# Dependence of the minimum direct gap of TiSnO4 (Pnc2) on strain along [010] under uniaxial stress

Calculations with SIESTA 5.4.2 at the PBEsol level are used to find the strain along [010] under uniaxial stress at which TiSnO4 (Pnc2) has a minimum direct gap of 2.74 eV ± 0.01 eV. The data set contains runs at -2.4, -1.6, -0.8 and 0 % and at no other settings.

Run 1: -1.6 %, result 2.67 eV. The result is too low. A second point at -0.8 % is needed to establish the direction. It gives 2.71 eV. From the last two points, a straight line predicts the target at about -0.20 %. Running at 0 %, the nearest available value, gives 2.75 eV. This value meets the target within the tolerance, and the search is finished after three runs.

The following table lists every run described above, in order of execution.

```
strain (%)  minimum direct gap (eV)
-1.6                           2.67
-0.8                           2.71
0                              2.75
```